**Finding the shear strain between [100] and [001] that gives ScInN2 (P4/mmm) a set minimum direct gap**

Using PBEsol in GPAW, we searched for the shear strain between [100] and [001] giving a minimum direct gap of 0.88 eV for ScInN2 (P4/mmm), to within 0.01 eV. The available runs covered 0, +1.12, +2.25 and +3.38 % and no other settings.

Starting at 0 %, we obtained 0.96 eV. Because the first run, at an extreme setting, already gave a value that was too high, the search could only move in one direction. +1.12 % came next and gave 0.94 eV. The change was in the right direction but too small, so we went on to +3.38 %, which gave 0.85 eV. A linear estimate from the last two runs put the target near +2.6 %, so we ran at +2.25 %, the closest setting available. It gave 0.90 eV. The search ended without a match. +2.25 % and +3.38 % were adjacent settings whose results bracketed 0.88 eV, yet both fell outside the tolerance. +2.25 % came closest with 0.90 eV. Linear interpolation put the target at roughly +2.7 %.

The runs described above are summarised below in chronological order.

| strain (%) | minimum direct gap (eV) |
|---|---|
| 0 | 0.96 |
| 1.12 | 0.94 |
| 3.38 | 0.85 |
| 2.25 | 0.90 |